Among 12 crystals that contain molybdenum, one is sought whose mean nearest-neighbour distance equals 2.6024 Å within 0.0300 Å. The candidates are calculated one after the other with PBE in ABINIT 10.8.3.

The candidates are listed below together with their known mean atomic mass.

| candidate | structure | mean atomic mass (u) |
|---|---|---|
| MoSi2 | fluorite | 51 |
| KAgMo2C2 | P-6m2 | 60 |
| WMo | CsCl type | 140 |
| Nb2WMo | Pmm2 | 116 |
| MoC | zinc blende | 54 |
| RuMo | P4/mmm | 99 |
| La2MoO6 | R-3 | 52 |
| NbMo | Cmmm | 94 |
| NbWMo2 | P2/m | 117 |
| CdMoSnO6 | P312 | 47 |
| NaLiZrMoO6 | R3 | 31 |
| CuMo | P4/nmm | 80 |

The choice is guided by earlier results for crystals that contain molybdenum: where the mean atomic mass is higher, the mean nearest-neighbour distance is mostly larger as well.

The first crystal calculated is MoSi2, with a result of 2.5373 Å. The result lies below the target. The next choice is therefore KAgMo2C2, whose mean atomic mass of 60 u is higher. Its result is 2.3268 Å. For KAgMo2C2, the result moved in the wrong direction, which shows that the mean atomic mass is not the sole guide. The search is continued. To raise the result, the search moves to a higher mean atomic mass: NbMo, with 94 u, gives 2.7810 Å. The last two results suggest, by a linear estimate, a mean atomic mass of about 81 u. CuMo is closest among those left, at 80 u. It yields 2.5817 Å. The result matches the target of 2.6024 Å within the tolerance, so this crystal is the one looked for, found after four runs.